## Finding the biaxial strain in the (001) plane that gives NbMo3Se8 (Pmm2) a chosen density

We ask at which biaxial strain in the (001) plane the density of NbMo3Se8 (Pmm2) reaches 7.11 g/cm³, within 0.01 g/cm³, and answer with PBE+D3(BJ) calculations in VASP. We treat the settings as a discrete list: -2.25, -1.5, -0.75 and 0 %. A run at any value outside this list is not possible.

A first calculation at 0 % gives 7.02 g/cm³. So far the result is too low. We know that stretching a crystal usually lowers its density. This points us to -1.5 %, and the run there gives 7.20 g/cm³. A straight line through the last two runs reaches the target at about -0.75 %. The nearest available setting is -0.75 %, which gives 7.11 g/cm³. The result matches 7.11 g/cm³ within the tolerance, which ends the search.